This section determines the pressure at which the minimum direct gap of Mg4CBr4 (I4/mmm) reaches 1.822 eV, within 0.020 eV. The question is answered by calculations with r2SCAN in GPAW 26.7.0. The set of permitted settings comprises 0, 1.5, 3 and 6 GPa and nothing beyond these.

The search begins at 0 GPa, where the result is 1.511 eV. The search began at the edge of the range of settings, where the computed value proved too low. All remaining candidates lie on a single side, and among them 3 GPa is examined next, with a result of 1.681 eV. A straight line fitted to the last two values meets the target at approximately 5.5 GPa. The run at 6 GPa, the setting closest to this estimate, returns 1.825 eV. The target is thereby reached within the tolerance, and the search closes after three runs.